### Finding a crystal with a chosen longitudinal speed of sound among crystals that contain iridium

Which of 16 crystals that contain iridium had a longitudinal speed of sound of 4.441 km/s, within 0.080 km/s? To find out, we calculated the longitudinal speed of sound of one candidate at a time, using PBEsol in the unnamed plane-wave code. For each candidate, the volume per atom was available from earlier calculations, and we gathered these values into the table below.

\begin{tabular}{lrr}
\hline
candidate & structure & volume per atom (Å³) \\
\hline
ThIr2 & cubic Laves & 18.42 \\
IrGe & Pnma & 15.43 \\
ScIrSb & P-62m & 18.61 \\
Cu2Ir & I4/mmm & 12.39 \\
Ir3RuO8 & Immm & 10.45 \\
LiCoIrSi & P3m1 & 11.00 \\
Al4CuIr5 & P4/mmm & 13.22 \\
Ir2Sb & antifluorite & 18.01 \\
RhIrMo6 & Pm-3 & 15.01 \\
PdIr3 & Cu3Au type & 14.16 \\
Al3NiPtIr & P4mm & 13.15 \\
ScIrAs & P-62m & 16.12 \\
TiAlIrRu & P4mm & 13.80 \\
Co3IrSi4 & R3 & 11.29 \\
Al4NiIr2Ru & Pmmm & 12.93 \\
Al2RhIr & P3m1 & 14.33 \\
\hline
\end{tabular}

We used a trend seen in earlier results for crystals that contain iridium: those with a larger volume per atom mostly had a lower longitudinal speed of sound. This guided which candidate we picked. We began with Al4NiIr2Ru and obtained a longitudinal speed of sound of 6.055 km/s. The last value was too high, so we looked for a larger volume per atom. With 18.42 Å³, ThIr2 fit, and it gave 4.286 km/s. The last two results defined a straight line, which met the target at a volume per atom of about 17.94 Å³. We chose Ir2Sb (18.01 Å³) as the closest match and obtained 4.476 km/s. This crystal met the target of 4.441 km/s within the tolerance, so we stopped.